### Picking a crystal by elastic constant C13 among crystals of space group P4/mmm

Task: among 17 crystals of space group P4/mmm, find one with an elastic constant C13 of 73 GPa, within 6 GPa. Each candidate is calculated separately with r2SCAN in the unnamed code. Before starting, look at the formation energy of the candidates, which earlier calculations provide:

| candidate | formation energy (eV/atom) |
|---|---|
| Nb3GeO8 | −2.313 |
| TiTaRu2 | −0.611 |
| Ca2Ti2O5 | −3.147 |
| NiAgIr2 | 0.452 |
| IrRu | −0.032 |
| TaNb2Ru3 | −0.287 |
| TiAlW2 | 0.041 |
| Sc2GaCo | −0.552 |
| Ba2GaSbO6 | −2.387 |
| Al6Cu3PtRu2 | −0.588 |
| TiMoC2 | −0.554 |
| TaAlCo2 | −0.296 |
| BaCaSn2O6 | −2.396 |
| HfTiB2 | −0.380 |
| YGaN2 | −0.792 |
| Ti2RuMo | −0.446 |
| Ti4CN3 | −1.744 |

Earlier results for crystals of space group P4/mmm show that those with a higher formation energy mostly have a higher elastic constant C13, and this guides the choice. First, Al6Cu3PtRu2 is calculated, giving 144 GPa. The result is too high, so the search moves to a lower formation energy. For Ti4CN3, with −1.744 eV/atom, the value is 131 GPa. With the value above the target, Ca2Ti2O5 is chosen for its lower formation energy of −3.147 eV/atom. It yields 72 GPa. That is within the tolerance, so this crystal is the answer, found after three runs.